### Which biaxial strain in the (001) plane gives Nb2AlCu (Pmmm) the wanted mean nearest-neighbour distance

At what biaxial strain in the (001) plane does the mean nearest-neighbour distance of Nb2AlCu (Pmmm) reach 2.726 Å, within 0.002 Å? Calculations with r2SCAN in VASP answer the question. Runs were possible at a fixed set of values, namely -0.5, 0, +0.5 and +1 %.

The first run, at 0 %, gives 2.747 Å. So far the value is too high. To learn which way to move, we also run at +1 %. That gives 2.727 Å. That is within the tolerance, so the search ends here.